We ask at which biaxial strain in the (100) plane the mean nearest-neighbour distance of Zn3BeCd4Te8 (Pm) reaches 2.6377 Å, within 0.0010 Å. We answer this with PET-MAD-S 1.6 calculations in UPET. Calculations are available only at -2, -1, 0 and +1 %.

The initial setting is 0 %. It yields 2.6467 Å. The result to date is too high. The next step follows from the fact that stretching a crystal usually moves its atoms apart. Setting −2 % gives 2.6273 Å. A linear estimate from the last two runs points to about −0.9 %. We run the closest available setting, −1 %. This yields 2.6372 Å. This is within the tolerance, so no further run is needed.